The question addressed here is the biaxial strain in the (110) plane needed for the density of Sn (diamond) to reach 5.559 g/cm³ within 0.008 g/cm³. It is answered by HSE06 calculations run in the unnamed code. Calculations are available only at -1, -0.5, 0, +0.5 and +1 %.

The search starts at −0.5 %, where the result is 5.636 g/cm³. It is known that stretching a crystal usually lowers its density. Given a result that is too high, the search continued with 0 %, which gave 5.596 g/cm³.

A straight line through the previous two results crosses the target at about +0.46 %. Taking the nearest available setting, +0.5 %, yields 5.556 g/cm³. The run at +0.5 % gives 5.556 g/cm³, which meets the target of 5.559 g/cm³. The search took three runs.

The following table summarises every run discussed above, listed in the order of execution.

| strain (%) | density (g/cm³) |
|---|---|
| −0.5 | 5.636 |
| 0 | 5.596 |
| 0.5 | 5.556 |